We search 9 films with (100) faces that contain selenium for one with an electron affinity of 3.438 eV, within 0.080 eV, and calculate the electron affinity with PBE0@PBE in GPAW for one candidate at a time. The crystal structures come from an earlier relaxation with PBEsol. Earlier calculations provide the band gap of each candidate, listed below.

| candidate | crystal structure | film | band gap (eV) |
|---|---|---|---|
| BaSeO3(100) | P2_1/m | 8.9 Å | 5.89 |
| Pb4TeSe2S(100) | C2/m | 14.2 Å | 2.09 |
| Zn3SeS2(100) | Imm2 | 7.7 Å | 4.20 |
| Zr3Se2O4(100) | – | 8 Å, Se at the surface | 3.77 |
| Y3P3Se2O10(100) | – | 10 Å, Se at the surface | 3.73 |
| Pb5Te2Se3(100) | C2/m | 12.7 Å | 1.95 |
| MgZn2Te2Se(100) | Imm2 | 4.3 Å | 4.02 |
| ZnCd2SeS2(100) | I-4m2 | 6.1 Å | 3.23 |
| TeSe5(100) | C2 | 10.5 Å | 1.96 |

Among films with (100) faces that contain selenium, a larger band gap mostly goes with a smaller electron affinity, according to earlier results. The search uses this to pick candidates.

We start with Pb4TeSe2S(100), which gives 3.815 eV.

To bring the value down, we take Y3P3Se2O10(100), a crystal with a larger band gap of 3.73 eV. The result is 1.824 eV.

To bring the value up, we take ZnCd2SeS2(100), a crystal with a smaller band gap of 3.23 eV. The result is 3.388 eV.

With this result the crystal matches 3.438 eV, and the search stops after three runs.